Among 10 crystals of three elements, we search for one with a maximum zone-centre phonon frequency without LO shift of 846.03 cm⁻¹, within 9.00 cm⁻¹, calculating each candidate in turn with LDA+U in the unnamed plane-wave code.

The following table gives the known mean atomic mass of each candidate.

```
candidate	mean atomic mass (u)
ZnSnO3 (R32)	46
YAuO2 (P6_3/mmc)	79
SiGeO4 (Cmmm)	27
YCuO2 (P6_3/mmc)	46
ZrGeO4 (P-4m2)	38
YAgO2 (P6_3/mmc)	57
TiSiO4 (Cmmm)	23
SnSiO4 (Cmmm)	35
LiYO2 (P6_3/mmc)	32
ZrSiO4 (Cmmm)	31
```

Earlier data on crystals of three elements suggest that the mean atomic mass and the maximum zone-centre phonon frequency without LO shift move apart: a higher mean atomic mass mostly comes with a lower maximum zone-centre phonon frequency without LO shift. The choice of candidates follows this.

For SiGeO4, the first candidate, the calculation returns 893.75 cm⁻¹.

To bring the value down, we try SnSiO4, with a mean atomic mass of 35 u, which is higher. It returns 848.15 cm⁻¹.

With that, the search finds its crystal and ends.